Runs with PBE in VASP determine at which biaxial strain in the (010) plane the density of AlGaIn6S8 (Amm2) comes to 4.019 g/cm³, within 0.007 g/cm³. The settings open to calculation are -2.4, -1.2, 0, +1.2 and +2.4 %, and no others.

A first run at 0 % yields 3.954 g/cm³.

The value so far is too low. Since stretching a crystal usually lowers its density, the next run uses -2.4 %, which gives 4.016 g/cm³. This is within the tolerance. The search is complete after two runs.